## AgCl (rock salt) and pressure: a step-by-step search for a wanted maximum zone-centre phonon frequency without LO shift

In this example we want to find the pressure at which the maximum zone-centre phonon frequency without LO shift of AgCl (rock salt) comes to 147 cm⁻¹, within 3 cm⁻¹. We answer this with calculations using revTPSS in VASP 6.6.1. Only 0, 2, 4, 6 and 8 GPa are available as settings for the runs, and any answer must be chosen from among them.

A first run at 0 GPa gives us 118 cm⁻¹. Since the first run sat at the edge of the available settings and its value was too low, all remaining candidates lie on one side. Of these, 2 GPa comes next, and it gives 134 cm⁻¹. The last two runs define a straight line that crosses the target at around 3.6 GPa. At 4 GPa, the closest setting to that, the result is 148 cm⁻¹. The result lies within the tolerance, which means the search is finished. Reaching 147 cm⁻¹ took three runs.